We seek, among 11 crystals that contain carbon, a crystal whose formation energy equals −0.86 eV/atom to within 0.06 eV/atom. Each candidate is computed in turn with PBE in SIESTA.

For each candidate, the volume per atom from earlier calculations is shown below.

| candidate | structure | volume per atom (Å³) |
|---|---|---|
| Si3Ge2SnC2 | Cm | 17.13 |
| Hf2TaC3 | P-3m1 | 12.11 |
| Ta2Si3C5 | R3m | 12.12 |
| Au4C3 | R-3m | 14.89 |
| Si9C | Cm | 18.32 |
| Nb4CN4 | I4/m | 11.73 |
| Ti5VC6 | C2/m | 9.99 |
| Ti2Ta3C5 | C2/m | 10.87 |
| Si5Ge2SnC4 | P3m1 | 14.94 |
| Ti2Mo2CN3 | Pmm2 | 10.05 |
| TiMoC | I-4m2 | 13.05 |

Within crystals that contain carbon, previous results link a larger volume per atom mostly to a higher formation energy. The next candidate is chosen with this in mind. The calculation for Si9C comes first and returns 0.12 eV/atom. A smaller volume per atom is needed, and Si5Ge2SnC4 (14.94 Å³) is calculated next, returning 0.39 eV/atom. With Si5Ge2SnC4, the rule of thumb based on volume per atom fails, and the result moves away from the target. The search continues. Since the value is too high, Ti2Ta3C5 is tried next, having a smaller volume per atom of 10.87 Å³. It yields −0.85 eV/atom. Since this agrees with the target of −0.86 eV/atom, the search ends with this crystal.